Question: which of 11 crystals of four elements has an effective electron mass of 0.621 mₑ, within 0.030 mₑ? We calculate the effective electron mass with r2SCAN in VASP, one candidate at a time. For every candidate, the minimum direct gap is available from earlier calculations. They are listed below.

\begin{tabular}{lr}
\hline
candidate & minimum direct gap (eV) \\
\hline
K2ScAuCl6 (Fm-3m) & 2.7 \\
Rb2Cu2TeSe (P4mm) & 0.8 \\
Al5Sb2As2P (R3m) & 1.0 \\
AlGa2In3N6 (Amm2) & 1.7 \\
HfSiGeO6 (P2) & 5.2 \\
MgZnSn2O6 (R3) & 2.6 \\
HfMnIrGe (F-43m) & 0.5 \\
CsCaIBr2 (P4/mmm) & 5.0 \\
ScAl2GaN4 (P3m1) & 3.4 \\
BaCaSnO4 (Cmc2\_1) & 3.5 \\
Sc2PbB2Se7 (R32) & 2.2 \\
\hline
\end{tabular}

In earlier results for crystals of four elements, minimum direct gap and effective electron mass mostly rise together: a larger minimum direct gap, a larger effective electron mass. That tells us where to look.

The first run, for AlGa2In3N6, gives 0.280 mₑ. The result is below the target, so we move to a larger minimum direct gap. MgZnSn2O6 has 2.6 eV and gives 0.269 mₑ. The rule of thumb fails for MgZnSn2O6: its result moves away from the target. The minimum direct gap is not the whole story, and we keep going. Since that is too low, we pick a crystal with a larger minimum direct gap, namely BaCaSnO4 at 3.5 eV. It gives 0.428 mₑ. A straight line through the last two results puts the target at a minimum direct gap of about 4.6 eV. Of the candidates left, CsCaIBr2 comes nearest, at 5.0 eV, and gives 0.651 mₑ. That fits, so the search stops with this crystal after four runs.